Using G0W0@PBEsol in VASP 6.6.1, I calculated the band gap for one candidate at a time, to find which of 15 crystals that contain gallium reaches 3.44 eV within 0.30 eV. For the structures themselves, I relied on an earlier relaxation with r2SCAN.

The mean atomic mass is already known for every candidate and is listed below:

```
candidate	structure	mean atomic mass (u)
YGa3Cu4O8	C2/m	42.5
GaCdS2Cl	P2/m	56.3
Be2GaCuS4	I-42m	34.9
GaIn3P4	Pm	67.3
AlGaIn2P4	Cm	56.3
AlGa5N6	R3	38.3
Na3GaF6	Fm-3m	25.3
Ga2O3	R-3c	37.5
Al2Ga4As3P3	P1	54.2
AlGa2In3P6	Pm	58.1
GaCuO2	P6_3/mmc	41.3
GaPt	CsCl type	132.4
Al3GaO6	R3	24.7
AlGa3O6	R3	33.2
Ga2In2AsP3	Amm2	67.1
```

In earlier results for crystals that contain gallium, the mean atomic masses and band gaps mostly move in opposite directions, a higher mean atomic mass going with a smaller band gap. I used this when choosing among the candidates.

The search began with GaCuO2, which gave 2.13 eV. The result being too low, the next candidate was Na3GaF6, which has a lower mean atomic mass (25.3 u). It gave 9.74 eV. From a linear estimate through the last two results, a mean atomic mass of about 38.5 u would be needed. The nearest candidate left was AlGa5N6, at 38.3 u, giving 3.57 eV. The search can stop here, as this crystal matches the target value, 3.44 eV.